Which of 15 crystals of two elements has a minimum direct gap of 3.912 eV, within 0.100 eV? The minimum direct gap is calculated with WC in Elk, one candidate at a time. Before these calculations, the structures were relaxed with a different method, PBE. The following table gives the known mean atomic mass of each candidate.

```
candidate,structure,mean atomic mass (u)
CdTe,zinc blende,120
BSb,zinc blende,66
CsAu,CsCl type,165
TiO2,P2_1/c,27
BP,wurtzite,21
LaBr3,P6_3/m,95
LiCl,rock salt,21
RuTe2,Pnnm,119
AlN,wurtzite,20
AgCl,rock salt,72
SnC,wurtzite,65
HfGe,zinc blende,126
TiO2,P4_2/mnm,27
LaI3,P6_3/m,130
TiO2,P4_2/nmc,27
```

For crystals of two elements, earlier results suggest that the minimum direct gap tends to be smaller when the mean atomic mass is higher. We let this guide the search.

1. For the first candidate, HfGe, we obtain a minimum direct gap of 0.150 eV.
2. Since the value is too low, we look for a lower mean atomic mass. AlN, at 20 u, gives 3.953 eV.

That matches the target of 3.912 eV, and the search is complete.